Target: a bulk modulus of 62 GPa, within 4 GPa, among 11 crystals of space group Pmn2_1. Each candidate is calculated in turn with PET-OMat-S in UPET. For each candidate, the volume per atom is already known from earlier calculations:

```
candidate   volume per atom (Å³)
ZrTiGe2                   17.673
NdCoB2                    12.996
HfTiNi2Sn2                18.268
NiRuSi2                   12.976
FeCoNiCu                  11.272
ZrHfAs4                   19.175
AlInAsP                   24.856
CaPbH4                    13.115
NiCuAgSn                  15.314
Ti2CoNiGe2                13.933
ZrNiSi2                   14.481
```

For crystals of space group Pmn2_1, earlier results link a larger volume per atom to a lower bulk modulus in most cases. The choice of candidates follows that trend.

Starting with NiCuAgSn gives a bulk modulus of 111 GPa. Too high. Moving to a larger volume per atom, the next candidate is HfTiNi2Sn2 (18.268 Å³), which gives 124 GPa. Against expectation, HfTiNi2Sn2 lands further from the target. Volume per atom alone does not decide the outcome, and the search goes on. Next, AlInAsP, picked for its larger volume per atom of 24.856 Å³ because the last value was too high. It returns 63 GPa. Target of 62 GPa met. This crystal is the one the search was after.